The aim is to identify, among 11 crystals of space group I4/mmm, one with a minimum direct gap of 0.6 eV (within 0.1 eV), calculating candidates one after another with PBE in FLEUR. For every crystal, the structure entering these calculations had first been relaxed with r2SCAN.

For each candidate, the known mean atomic mass is given in the following table.

<table>
<tr><th>candidate</th><th>mean atomic mass (u)</th></tr>
<tr><td>Pb3Te2S</td><td>151.5</td></tr>
<tr><td>Lu2MgO4</td><td>62.6</td></tr>
<tr><td>Na2HgO2</td><td>55.7</td></tr>
<tr><td>MgSc2O4</td><td>25.5</td></tr>
<tr><td>MgZn2O3</td><td>33.8</td></tr>
<tr><td>BaCu2S2</td><td>65.7</td></tr>
<tr><td>BaAg2S2</td><td>83.4</td></tr>
<tr><td>CaZn2O3</td><td>36.5</td></tr>
<tr><td>La2MgO4</td><td>52.3</td></tr>
<tr><td>Ca2ZnP2</td><td>41.5</td></tr>
<tr><td>MgPb2SeS2</td><td>97.0</td></tr>
</table>

Earlier results for crystals of space group I4/mmm show that those with a higher mean atomic mass mostly have a smaller minimum direct gap. This trend guided the choice of candidates.

1. For Ca2ZnP2, the first candidate, the result is 1.2 eV.
2. As the value is above the target, BaCu2S2 is chosen next for its higher mean atomic mass of 65.7 u, and it gives 0.5 eV.

The search thus ends with this crystal, which meets the target within the tolerance.